### A target basal-plane thermal expansion coefficient at 300 K among crystals of space group I4/mmm

Which of 13 crystals of space group I4/mmm has a basal-plane thermal expansion coefficient at 300 K of 11.8 ×10⁻⁶/K, within 1.0 ×10⁻⁶/K? We calculate the basal-plane thermal expansion coefficient at 300 K candidate by candidate with PBEsol in VASP. The following table gives the Debye temperature of the candidates, as obtained in earlier calculations.

| candidate | elastic Debye temperature (K) |
|---|---|
| Cs2HgO2 | 140.4 |
| InAu2 | 142.9 |
| Sc3InN4 | 732.6 |
| BePd2 | 398.8 |
| K2HgO2 | 215.7 |
| NbGa3 | 458.0 |
| TaSi2 | 544.9 |
| TiGa3 | 457.6 |
| TaMo2 | 396.3 |
| YAu2 | 220.4 |
| MoSi2 | 756.5 |
| TaGa3 | 381.6 |
| TiMo2 | 441.4 |

Among crystals of space group I4/mmm, a higher Debye temperature has mostly gone together with a smaller basal-plane thermal expansion coefficient at 300 K in earlier results, and the search makes use of this. For Sc3InN4, the first candidate, we obtain a basal-plane thermal expansion coefficient at 300 K of 8.6 ×10⁻⁶/K. This is too low, so we take a crystal with a lower Debye temperature next: TaSi2, whose Debye temperature is 544.9 K. It gives 7.0 ×10⁻⁶/K. With TaSi2 we move away from the target despite its Debye temperature. We keep searching. Since the result is too low, we go to a lower Debye temperature: NbGa3, at 458.0 K, gives 10.6 ×10⁻⁶/K. A straight line through the two latest results points to a Debye temperature near 429.0 K. Of the candidates left, TiMo2 (441.4 K) fits best. It gives 7.0 ×10⁻⁶/K. The result for TiMo2 moves away from the target, against the rule of thumb. The Debye temperature is not all that counts. We continue the search. Since the result is too low, we go to a lower Debye temperature: TaGa3, at 381.6 K, gives 11.2 ×10⁻⁶/K. That is within the tolerance, so the search has found its crystal.